This search covers 14 crystals of space group Pbcm that contain silicon and targets a lattice parameter b of 7.74 Å within 0.03 Å. The lattice parameter b is calculated for each candidate in turn, with PBE in VASP.

We list the known mean atomic mass for each candidate here.

```
candidate   mean atomic mass (u)
HfFeCoSi2                  69.89
VFeCoSi2                   44.38
Dy3Ni2Si2                  94.44
HoCrFeSi2                  65.79
HfMn2Si2                   68.91
Sm3Mn2SiGe                 94.52
Y3Ni2SiGe                  69.26
Tb3Fe2SiGe                 98.46
TaMn2Si2                   69.40
HfFe2Si2                   69.27
VFe2Si2                    43.76
ScMn2Si2                   42.20
Dy3Co2Si2                  94.51
Hf2MnGa2Si                 96.57
```

For crystals of space group Pbcm that contain silicon, earlier results suggest that the lattice parameter b is mostly larger where the mean atomic mass is higher, and the search follows this trend.

We start with TaMn2Si2, which gives 7.09 Å. Since the value falls short, we try Tb3Fe2SiGe, whose mean atomic mass is higher at 98.46 u. It gives 7.81 Å. Fitting a straight line to the last two results gives a mean atomic mass near 95.63 u. Running Hf2MnGa2Si, at 96.57 u, yields 7.86 Å. The result for Hf2MnGa2Si breaks the rule of thumb, a reminder that the mean atomic mass is not the only factor. The search continues. To bring the value down, the search moves to a lower mean atomic mass and takes Dy3Ni2Si2 (94.44 u), which gives 7.72 Å. This crystal is the one we were looking for, and the search ends here after four runs.